This section looks for the strain along [100] under uniaxial stress that brings the minimum direct gap of Ta2O5 (Cmmm) to 4.606 eV within 0.010 eV. Each run is an HSE06@PBE calculation in GPAW. The crystal structures had been relaxed with PBE before these calculations. You can pick from -3, -1.5, 0, +1.5 and +3 %, and no other settings are possible for the runs.

The first setting is +3 %, which gives 4.414 eV. The first run, at the outermost setting, gave a value that is too low. With that, the search can only move in one direction. Next comes 0 %, with a result of 4.520 eV.

Drawing a straight line through the last two results, the target lies near -2.4 %. The nearest available setting, -3 %, gives 4.647 eV. A straight line through the last two runs reaches the target at about -2.0 %. The nearest setting available is -1.5 %, which gives 4.580 eV. The target of 4.606 eV lies between the results for the neighbouring settings -3 % and -1.5 %, but neither result is within the tolerance. The closer of the two is -1.5 %, with 4.580 eV. A straight line between the two results reaches 4.606 eV at about -2.1 %.

The following table gives each run mentioned so far, in the order in which it was made.

| strain (%) | minimum direct gap (eV) |
|---|---|
| 3 | 4.414 |
| 0 | 4.520 |
| -3 | 4.647 |
| -1.5 | 4.580 |